**Determination of the share of B replaced by C that yields a prescribed formation energy in Nb3B2 (P4/mbm)**

The aim is a formation energy of -0.705 eV/atom for Nb3B2 (P4/mbm), with a tolerance of 0.020 eV/atom. The required share of B replaced by C is located by a series of PBEsol calculations in the unnamed code. The settings considered here are restricted to 0, 25, 50, 75 and 100 %.

Starting at 100 %, the calculation gives -0.271 eV/atom. Since the result at the outermost setting already exceeded the target, only settings on one side were left. The calculation was then repeated with 50 %, which gave -0.496 eV/atom. From a straight line through the two most recent results, the target is expected at about 4 %. The run is made at 0 %, the nearest available setting, and gives -0.702 eV/atom. The required setting is 0 %, for which -0.702 eV/atom is found.

For reference, the runs discussed above are collected in the table below in the sequence in which they were carried out.

```
share replaced (%),formation energy (eV/atom)
100,-0.271
50,-0.496
0,-0.702
```